Finding the biaxial strain in the (110) plane that gives AlP (zinc blende) a target maximum zone-centre phonon frequency without LO shift

The study seeks the biaxial strain in the (110) plane at which AlP (zinc blende) has a maximum zone-centre phonon frequency without LO shift of 428.1 cm⁻¹, within 1.0 cm⁻¹. We run PBE in GPAW 26.7.0 to find it. Runs are available at -3, -2, -1 and 0 % and at no other setting.

A first calculation at −2 % gives 445.7 cm⁻¹. This is too high, and one run does not show which way to go, so we try −3 % next. It gives 453.4 cm⁻¹.

The last two runs define a straight line that hits the target at about +0.3 %. We calculate at the nearest available setting, 0 %, which gives 427.6 cm⁻¹. This is within the tolerance, so the search ends.